### Candidates from crystals that contain barium with a required elastic constant C44

The question here is which of 14 crystals that contain barium has an elastic constant C44 of 84.1 GPa, within 3.0 GPa. The elastic constant C44 is calculated one candidate at a time with PBE in VASP. Earlier calculations provide the formation energy for every candidate, as summarised below.

```
candidate                  formation energy (eV/atom)
BaSrSO (R3m)                                   -2.256
Ba2TiSnO6 (P4/mmm)                             -2.660
BaLaGaO4 (I4mm)                                -2.628
BaMg4Si3 (P4/mmm)                              -0.281
BaNbAsO6 (P312)                                -2.291
Ba2TiTaO6 (P4/mmm)                             -3.013
BaSrZr2O6 (P4/mmm)                             -3.285
BaMgS2 (R-3m)                                  -1.611
BaZrO3 (cubic perovskite)                      -3.295
BaCd2P2 (P-3m1)                                -0.616
BaZn2TeC (P3m1)                                -0.036
BaAg2Se2 (I4/mmm)                              -0.876
Ba2ZrPbO6 (Fm-3m)                              -2.495
Ba2TiPbO6 (Fm-3m)                              -2.379
```

In earlier results for crystals that contain barium, crystals with a higher formation energy were mostly found to have a lower elastic constant C44. This is taken into account when selecting the next candidate. Starting with BaZn2TeC, we obtain an elastic constant C44 of 25.8 GPa. The result lies below the target. We therefore move to a lower formation energy and calculate BaSrSO (-2.256 eV/atom), which yields 32.5 GPa. To bring the value up, we go to a lower formation energy. The candidate BaZrO3, at -3.295 eV/atom, gives 85.1 GPa. Since this is within the tolerance of the target, no further crystals need to be examined.